We want the band gap of LuGa3O6 (Cm) at 2.00 eV, within 0.01 eV, and need the biaxial strain in the (010) plane that gets us there. Method: PBE+D3(BJ), program: CP2K. The crystal structures were relaxed beforehand with PBE. The available settings are limited to -1.2, 0, +1.2 and +2.4 %, and the answer must be sought among these.

At 0 % the first run comes out at 2.07 eV. That is too high, and one run doesn't show which way to go, so we tried +2.4 % next. It gives 1.91 eV. The linear estimate says about +1.0 %. We ran the nearest available setting, +1.2 %, and got 2.00 eV. This falls within the tolerance of the target, and the search ends after three runs.